# Search over biaxial strain in the (010) plane for a target volume per atom in GaB3P2N2 (Imm2)

Calculations with LDA in SIESTA serve to locate the biaxial strain in the (010) plane at which GaB3P2N2 (Imm2) reaches a volume per atom of 13.69 Å³, within 0.01 Å³. Runs are possible at -0.8, 0, +0.8 and +1.6 % only, so the answer has to be one of these settings.

Starting at 0 %, the calculation gives 13.78 Å³.

So far the result is too high, and because stretching a crystal usually gives it more volume, the search moves to -0.8 %. There the calculation gives 13.69 Å³.

Here the target of 13.69 Å³ is met within the tolerance, after two runs in total.